For MgO (rock salt), the lattice parameter a is to be brought to 4.183 Å, within 0.002 Å, by choice of pressure. Each run is a calculation with r2SCAN in VASP. Admissible settings: 0, 1.5, 3 and 6 GPa. No intermediate values can be computed.

The first run, at 0 GPa, gives 4.195 Å. The current result is too high. It is known that pressure usually shortens the lattice parameters. The search therefore moves to 1.5 GPa, which yields 4.183 Å. This meets the target 4.183 Å within the tolerance. The search ends, having taken two runs.